Search among crystals that contain tantalum for a given density of states near the Fermi level

This memo covers a search through 13 crystals that contain tantalum for a density of states near the Fermi level of 0.36 states/eV per atom, with a tolerance of 0.02 states/eV per atom. I run PBEsol calculations in VASP on one candidate at a time. The candidates and their mean nearest-neighbour distances, taken from earlier calculations, are listed below.

<table>
<tr><th>candidate</th><th>structure</th><th>mean nearest-neighbour distance (Å)</th></tr>
<tr><td>ZrTaCo4Si4</td><td>C2/m</td><td>2.32</td></tr>
<tr><td>Ta3NiC4</td><td>Immm</td><td>1.86</td></tr>
<tr><td>HfTa3N4</td><td>R-3m</td><td>2.20</td></tr>
<tr><td>Ti3TaSi3Ge</td><td>Pmm2</td><td>2.57</td></tr>
<tr><td>TiTaMo</td><td>Imma</td><td>2.71</td></tr>
<tr><td>ZrTaSi2</td><td>Pmmn</td><td>2.62</td></tr>
<tr><td>TaIrO4</td><td>Cmmm</td><td>2.00</td></tr>
<tr><td>Ta4Ag</td><td>I4/mmm</td><td>2.83</td></tr>
<tr><td>TaSi3Ge4</td><td>P-4m2</td><td>2.42</td></tr>
<tr><td>Ta3Ru2</td><td>P4/mmm</td><td>2.74</td></tr>
<tr><td>TaAu3</td><td>P4/mmm</td><td>2.86</td></tr>
<tr><td>TaMo2</td><td>Fmmm</td><td>2.70</td></tr>
<tr><td>ScTaAl2As2</td><td>F222</td><td>2.68</td></tr>
</table>

I picked the candidate using earlier results for crystals that contain tantalum, where the density of states near the Fermi level is mostly higher when the mean nearest-neighbour distance is larger.

First run: TaSi3Ge4, giving 0.51 states/eV per atom. Since the result is above the target, I picked a crystal with a smaller mean nearest-neighbour distance: ZrTaCo4Si4, at 2.32 Å. It gives 0.49 states/eV per atom. The value lies above the target, which points to a smaller mean nearest-neighbour distance. The next candidate is HfTa3N4, with 2.20 Å, and it yields 0.36 states/eV per atom. The result meets the target value 0.36 states/eV per atom, so this is the crystal I was looking for.